This section seeks the strain along [001] under uniaxial stress for which Si3GeO8 (C2/m) attains a minimum direct gap of 5.001 eV, allowing a deviation of 0.008 eV. The minimum direct gap is calculated with r2SCAN using VASP 6.6.1. Structural relaxation had been carried out beforehand with LDA, and the resulting structures were used without further change. Runs were possible at -1, 0, +1 and +2 % only, and the discussion below is confined to these settings.

The search begins at +1 %, where the result is 4.950 eV. The value lies below the target. To establish the direction of the dependence, the calculation is repeated at +2 %, where the result is 4.929 eV. Linear estimation from the two latest runs suggests a setting of about -1.4 %. The nearest available choice, -1 %, is calculated next and yields 5.021 eV. A straight line through the last two results reaches the target at about -0.3 %. The nearest available setting is 0 %, which gives 4.979 eV. The search ends without a setting that meets the tolerance. The settings -1 % and 0 % are adjacent, and their results enclose the target of 5.001 eV, but both lie outside the permitted deviation. The closest result is that of -1 %, namely 5.021 eV. Interpolating linearly between the two gives an estimate of about -0.5 %.